For Hf2TiWO8 (Cmm2), we searched for the strain along [001] under uniaxial stress yielding a mean nearest-neighbour distance of 1.9961 Å within 0.0007 Å, with each run calculated at the PBEsol level in VASP. Runs can be carried out only at -3.6, -2.4, -1.2 and 0 %, with no intermediate settings.

The first run, at 0 %, gives 1.9983 Å. With the current value too high, the choice of the next setting follows from the fact that stretching a crystal usually moves its atoms apart. Accordingly, -2.4 % is calculated next and yields 1.9904 Å.

A straight line through the last two runs reaches the target at about -0.7 %. The nearest available setting is -1.2 %, which gives 1.9948 Å. The search ends without a setting inside the tolerance. The neighbouring settings -1.2 % and 0 % give results on either side of 1.9961 Å, and of these, -1.2 % is the closer, with 1.9948 Å. Linear interpolation between the two gives about -0.8 % for the target.